Objective: find the biaxial strain in the (0001) plane at which the mean nearest-neighbour distance of WS2 (P6_3/mmc) reaches 2.4120 Å, within 0.0020 Å. Method: PBE+D3(BJ) calculations in GPAW 26.7.0. Runs are available only at the following settings: -3, -1.5, 0, +1.5 and +3 %.

A first calculation at 0 % returns 2.4076 Å.

Value so far: too low. Known behaviour: stretching a crystal usually moves its atoms apart. Next setting: +1.5 %, result 2.4175 Å. The results for the adjacent settings 0 % and +1.5 % enclose 2.4120 Å, yet each lies outside the tolerance. The closest result belongs to 0 % and amounts to 2.4076 Å. Joining the two results by a straight line gives an estimate of about +0.7 % for the target.